### Adjusting pressure to reach a target volume per atom in NaF (rock salt)

The aim of this series is to determine at which pressure the volume per atom of NaF (rock salt) reaches 11.8 Å³, within 0.1 Å³. Calculations with PBEsol in GPAW 26.7.0 are used to answer this. Runs are possible at 0, 1.5, 3 and 4.5 GPa and at no other settings.

The initial run was made at 0 GPa and produced 12.4 Å³.

Because pressure lowers the volume per atom, a value that is too high indicates which side of the range to pursue. The run at 3 GPa was chosen on that basis and yields 11.8 Å³. The tolerance is met, and the search is accordingly closed.